Using r2SCAN in VASP 6.6.1, we calculate the band gap of 10 crystals that contain gallium one at a time until one comes to 3.34 eV, within 0.10 eV. Structural relaxation was carried out earlier with LDA and not repeated for these calculations.

For each candidate the mean atomic mass is known in advance, as shown in the following table.

<table>
<tr><th>candidate</th><th>structure</th><th>mean atomic mass (u)</th></tr>
<tr><td>YScGa10Co2</td><td>Pmmm</td><td>67.78</td></tr>
<tr><td>Ga3InAs2P2</td><td>Amm2</td><td>66.97</td></tr>
<tr><td>Ga7InP8</td><td>P3m1</td><td>53.17</td></tr>
<tr><td>Ga2FeWGe2</td><td>P-4m2</td><td>87.40</td></tr>
<tr><td>GaIn2P3</td><td>Cm</td><td>65.38</td></tr>
<tr><td>Ga6Sb2As3P</td><td>Pmm2</td><td>76.47</td></tr>
<tr><td>GaAgO2</td><td>P3m1</td><td>52.40</td></tr>
<tr><td>La2ScGaO6</td><td>P4/mmm</td><td>48.85</td></tr>
<tr><td>Ga3In2AuBi6</td><td>P3m1</td><td>157.47</td></tr>
<tr><td>KGaF4</td><td>I-4m2</td><td>30.80</td></tr>
</table>

Earlier results for crystals that contain gallium show that those with a higher mean atomic mass mostly have a smaller band gap. This guides the choice of the next candidate.

1. We start with KGaF4, whose band gap comes out as 6.33 eV.
2. The value exceeds the target, so we turn to a crystal with a higher mean atomic mass. For Ga6Sb2As3P, at 76.47 u, the result is 0.75 eV.
3. A straight line through the last two results puts the target at a mean atomic mass of about 55.27 u. Of the candidates left, Ga7InP8 comes nearest (53.17 u), and it gives 1.33 eV.
4. To bring the value up, we pick La2ScGaO6, whose mean atomic mass of 48.85 u is lower. This yields 3.38 eV.

This result is within the tolerance of the target value, so the search stops, having needed four runs.